The question addressed here is what pressure gives CoPd (R-3m) a maximum atomic orbital moment of 0.094 μB, allowing a deviation of 0.001 μB. It is answered by calculations with PBEsol+SOC in VASP 6.6.1. All calculations start from structures relaxed with PBEsol. Only the following settings can be computed: 0, 3, 6, 9 and 12 GPa.

Starting at 0 GPa, the calculation returns 0.101 μB.

The value from the first run, taken at an end of the range, was too high. Since the search cannot go further in that direction, it proceeds to 6 GPa, where the value is 0.096 μB.

From a linear estimate based on the last two runs, about 8.4 GPa is expected to give the target. The calculation is therefore run at 9 GPa and returns 0.094 μB.

As this lies within the tolerance around the target value, 0.094 μB, the search stops here after three runs.